For Si3Ge5 (P3m1), the question is at which pressure the minimum direct gap reaches 0.38 eV, within 0.01 eV. Calculations with PBE in GPAW answer it one run at a time. It helps to keep in mind that the calculations cover just 0, 0.5, 1, 1.5 and 2 GPa, and nothing beyond these settings.

We begin at 0 GPa, which gives 0.35 eV. The first run already used a setting at one end of the available range, and its result came out too low. That leaves only settings on one side to try, so the next run uses 0.5 GPa. It gives 0.38 eV. This is close enough to the target of 0.38 eV, so the search stops after two runs.